This entry tracks a search for the biaxial strain in the (001) plane that brings the minimum direct gap of SnO2 (rutile) to 2.164 eV, within 0.010 eV, using HSE06@PBE calculations in GPAW. The crystal structures were relaxed beforehand with PBE, a different method from the one used for the values here. Bear in mind that we can only look at -1, 0, +1 and +2 %, since those are the settings for which runs can be done here.

A first calculation at +1 % yields 2.256 eV.

Too high so far, and one point is not enough to choose a direction. The second run, at +2 %, gives 2.169 eV. This is within the tolerance of the target, so the search stops here after two runs.